The aim is to find, among 12 crystals of space group P2/m, one with a net spin moment per atom of 1.15 μB ± 0.04 μB. Candidates are calculated one by one with PBEsol in VASP 6.6.1. For each candidate, the density of states near the Fermi level from earlier calculations is shown in the table.

| candidate | DOS within 0.2 eV of the Fermi level (states/eV per atom) |
|---|---|
| ZrTi2VN4 | 0.45 |
| MnCr3Se4 | 0.75 |
| MnCoAs4 | 0.42 |
| Co2CuAg3 | 0.92 |
| MnGaSe2I | 0.30 |
| Co2RhRu | 1.63 |
| ZrTi2CrN4 | 0.48 |
| MnCr3As4 | 0.65 |
| HfTiNbVN4 | 0.47 |
| MnFeCo3Pd3 | 0.96 |
| Li2TiNiS4 | 0.50 |
| Co3Ni4Pd | 1.08 |

Earlier results for crystals of space group P2/m show that those with a higher density of states near the Fermi level mostly have a larger net spin moment per atom. This guides the choice. We start with MnFeCo3Pd3, which gives 1.53 μB. The value is above the target, so we pick a lower density of states near the Fermi level. MnCr3As4 has 0.65 states/eV per atom and gives 1.16 μB. This crystal is the one that was looked for.